**Finding the biaxial strain in the (0001) plane at which GaIn3O6 (R3) reaches a target band gap**

For GaIn3O6 (R3), we look for the biaxial strain in the (0001) plane that gives a band gap of 1.284 eV within 0.020 eV. Each run is a calculation with PBEsol in SIESTA. Only the settings -1, 0, +1 and +2 % can be used in the calculations.

Starting at +2 %, the value comes out as 1.029 eV. An extreme setting was tried first. Its result falls short of the target, which leaves settings on one side only. Next: 0 %, with 1.275 eV. With this value the target of 1.284 eV is met within the tolerance, and the search is finished.